For ZnCd2Te3 (Cm), the strain along [001] under uniaxial stress is sought at which the mean nearest-neighbour distance equals 2.7514 Å within a tolerance of 0.0004 Å. The mean nearest-neighbour distance is calculated with PBE using VASP 6.6.1. Calculations are available only at -1, -0.5, 0, +0.5 and +1 %.

The first run, at 0 %, gives 2.7556 Å.

The value obtained so far is too high. Since stretching a crystal usually moves its atoms apart, the next setting is −0.5 %, which gives 2.7535 Å.

A linear estimate from the last two runs places the target at about −1.00 %. The run is made at −1 %, the nearest available setting, and gives 2.7514 Å.

The value is thus close enough to the target of 2.7514 Å, and the search concludes.